### VSbC2 (single layer): biaxial strain in its plane required for a given band gap

We seek the biaxial strain in its plane that brings the band gap of VSbC2 (single layer) to 0.56 eV, within 0.01 eV, using PBE calculations in VASP 6.6.1. The admissible settings are -1.2, 0, +1.2 and +2.4 %, and no others.

At 0 %, the first run gives 0.60 eV.

The value is too high. One run does not give the direction, so a second run follows at +2.4 %: 0.53 eV.

The last two runs, joined by a straight line, put the target near +1.4 %. Run at +1.2 %, the closest available: 0.56 eV.

This is within the tolerance, and the search ends.

The runs, in order of execution:

| strain (%) | band gap (eV) |
|---|---|
| 0 | 0.60 |
| 2.4 | 0.53 |
| 1.2 | 0.56 |